The lattice parameter a of Pt2SiGe (Pmn2_1) as a function of pressure

Our task is to find the pressure that brings the lattice parameter a of Pt2SiGe (Pmn2_1) to 3.560 Å, within 0.005 Å. Each trial is a calculation with PBEsol, run in CP2K. The choice is restricted. Runs are possible at 0, 5, 10 and 20 GPa, and not at values in between.

Our first run is at 0 GPa. It yields 3.664 Å. Here the result is too high. Since pressure usually shortens the lattice parameters, we can tell where to look rather than guess. The next run uses 5 GPa, and it yields 3.634 Å. The last two runs define a straight line. It meets the target at about 17.3 GPa, so we take the nearest setting, 20 GPa. The result is 3.562 Å. We are now within the tolerance, and the search is complete.

All runs mentioned above are shown in the table below. Their order follows the order of the work.

| pressure (GPa) | a (Å) |
|---|---|
| 0 | 3.664 |
| 5 | 3.634 |
| 20 | 3.562 |